I want to know at what strain along [110] under uniaxial stress the minimum direct gap of LaAlO3 (cubic perovskite) comes to 5.75 eV, within 0.02 eV, and I determine this from PBE0@PBE calculations run in GPAW 26.7.0. Before these calculations, all structures had been relaxed with r2SCAN. For this check, calculations are possible at 0, +1, +2 and +3 % only, and I cannot add intermediate settings.

The first run, at +2 %, gives 5.79 eV. The value is above the target. With only one point I cannot tell which way to move, so I ran a second calculation at +1 %, which gives 5.91 eV. Wrong direction. The next run is at +3 %, on the other side, with 5.68 eV. I have to report that none of the settings fits. +2 % and +3 % are neighbours and bracket 5.75 eV, but both are outside tolerance. Of the two, +2 % is closer at 5.79 eV. A linear estimate between them gives about +2.4 %.

All runs from the steps above appear below in chronological order.

| strain (%) | minimum direct gap (eV) |
|---|---|
| 2 | 5.79 |
| 1 | 5.91 |
| 3 | 5.68 |